**The biaxial strain in the (0001) plane required for a target volume per atom in Nb3MoN4 (P-6m2)**

We sought the biaxial strain in the (0001) plane at which the volume per atom of Nb3MoN4 (P-6m2) reaches 10.61 Å³ within 0.01 Å³, using rev-vdW-DF2 calculations in VASP. Calculations are available only at the following settings: 0, +0.5, +1 and +1.5 %.

An initial calculation at 0 % yields 10.47 Å³. It is known that stretching a crystal usually gives it more volume. As the value so far was too low, the search moved to +1 %, where the result was 10.61 Å³. The tolerance is thus satisfied, and the search terminates after two runs.